This entry searches 9 sheets that contain copper for one whose ionisation energy is 4.579 eV to within 0.040 eV. Candidates are calculated one after another with PBE+D3(BJ), using GPAW. For each candidate the mean nearest-neighbour distance is already known from earlier calculations, and these values are collected in the following table.

\begin{tabular}{lrr}
\hline
candidate & form & mean nearest-neighbour distance (Å) \\
\hline
CuI & 5 layers & 2.660 \\
CuAgI2 & single layer & 2.725 \\
InCuP2Se6 & 2 layers & 2.282 \\
CuTe2Cl & single layer & 2.434 \\
Cu2WSe2S2 & single layer & 2.301 \\
LiCuBr2 & 2 layers & 2.490 \\
AlCuI4 & 3 layers & 2.752 \\
CuAgF4 & 2 layers & 1.906 \\
CuCl & 3 layers & 2.165 \\
\hline
\end{tabular}

For sheets that contain copper, earlier calculations indicate that where the mean nearest-neighbour distance is larger, the ionisation energy is mostly lower. This trend steers the search.

First to be calculated is CuTe2Cl, which comes out at 5.001 eV.

That is too high, so a crystal with a larger mean nearest-neighbour distance is chosen next: CuI, whose mean nearest-neighbour distance is 2.660 Å. It gives 4.590 eV.

The result lies within the allowed deviation from the target, and this crystal ends the search.